The task is to find the biaxial strain in the (0001) plane at which the density of AlInAsP (R3m) reaches 4.21 g/cm³, within 0.01 g/cm³. We answer this with PBEsol calculations in VASP. Runs are limited to 0, +1, +2 and +3 %, and no other setting can be chosen.

Our first setting is +3 %. The result is 4.09 g/cm³.

The next run uses +2 %. It was chosen because the value so far is too low and because stretching a crystal usually lowers its density. The result is 4.15 g/cm³.

Drawing a straight line through the last two results, we expect the target near +1.0 %. We run the closest available setting, +1 %, and get 4.21 g/cm³.

Since this is close enough to 4.21 g/cm³, within the tolerance, no further runs are needed. The search took three runs in total.